This search varies the number of layers for BN (Fmm2). The target electron affinity is 1.09 eV, within 0.03 eV. Each run is a calculation with HSE06@PBE in GPAW. The structures used here come from a relaxation with rev-vdW-DF2. That step came first. The available settings are 1, 2, 3 and 4 layers. No other setting can be run.

At 1 layer, the first run gives 0.98 eV. Run 1 was at an end of the available range. The value was too low. The search continues on the one remaining side. Setting 3 layers gives 1.39 eV. The target falls between the runs at 1 layer and 3 layers. The run at 2 layers lies between them. It gives 1.11 eV. This is close enough. The search stops.